Search among crystals that contain silicon for a specified minimum direct gap

We sought, among 11 crystals that contain silicon, a crystal with a minimum direct gap of 8.984 eV, within 0.300 eV. The minimum direct gap was calculated for one candidate at a time with GLLB-SC in GPAW 26.7.0. The structures employed here were taken from earlier relaxations performed with r2SCAN. The mean atomic mass of each candidate is already known and is listed below.

| candidate | structure | mean atomic mass (u) |
|---|---|---|
| Hf3Si3N8 | P-6 | 52.3 |
| TiSi2O6 | C2/c | 22.2 |
| Si2Ge3Sn | Imm2 | 65.5 |
| Y2SiGeO7 | Cm | 35.5 |
| ZrSi2O6 | C222 | 27.0 |
| SnSiO4 | Pmmm | 35.1 |
| TiSiC2 | P6_3mc | 25.0 |
| HfSi4GeN8 | Pm | 34.0 |
| SiSe2 | I-42d | 62.0 |
| Cu2SiSe3 | Cc | 65.3 |
| MgSiO3 | R-3 | 20.1 |

Earlier results for crystals that contain silicon show that those with a higher mean atomic mass mostly have a smaller minimum direct gap, and this trend was used to guide the choice of candidates. The calculation for Y2SiGeO7, the first candidate, gives 8.029 eV. The result is under the target, so we moved to ZrSi2O6, a crystal with a lower mean atomic mass (27.0 u). Its value is 9.078 eV. The search thus ends with this crystal, whose value agrees with the target of 8.984 eV within the tolerance.